### Selection among crystals of space group R3m that contain selenium of a crystal with a prescribed effective hole mass

An effective hole mass of 0.28 mₑ, within 0.02 mₑ, is to be found among 9 crystals of space group R3m that contain selenium. Calculations with PBE in Quantum ESPRESSO 7.5 are carried out for one candidate at a time.

From earlier calculations, the band gap is known for each of the candidates. The table below gives these values.

```
candidate,band gap (eV)
Zn3Cd2SeS4,1.190
Mg2Cd3SeS4,1.548
Mg2Zn3Te4Se,0.618
Zn4Te3Se,0.612
MgPbTeSe,0.531
MgZn4SeS4,1.705
Mg2Zn3SeS4,1.758
Zn5SeS4,1.451
Mg2Hg3SeS4,0.315
```

The choice is guided by a trend seen in earlier results for crystals of space group R3m that contain selenium: among them, a larger band gap mostly goes with a larger effective hole mass.

A value of 0.39 mₑ results for Zn5SeS4, the first candidate. A crystal with a smaller band gap is needed because the last value is too high. The choice falls on Zn3Cd2SeS4 (band gap 1.190 eV), which gives 0.34 mₑ. Since the value exceeds the target, a candidate with a smaller band gap is chosen, namely Mg2Zn3Te4Se (0.618 eV). The calculation yields 0.27 mₑ. With this, the crystal that was sought has been found.